Data on ScNbN2O (Cmmm): strain along [010] under uniaxial stress and the resulting maximum zone-centre phonon frequency without LO shift

This section records a search for the strain along [010] under uniaxial stress that brings the maximum zone-centre phonon frequency without LO shift of ScNbN2O (Cmmm) to 835.8 cm⁻¹, with a tolerance of 1.0 cm⁻¹. All runs use PBE in VASP 6.6.1. Calculations are available only at the following settings: -1, 0, +1 and +2 %.

At 0 %, the first run yields 829.2 cm⁻¹.

Too low so far. To find out which way to move, a second run is made at +2 %, and it yields 816.4 cm⁻¹.

A linear estimate based on the last two runs gives about -1.0 %. Taking the nearest available setting, -1 %, the result is 836.1 cm⁻¹.

This is within the tolerance, and the search ends after three runs.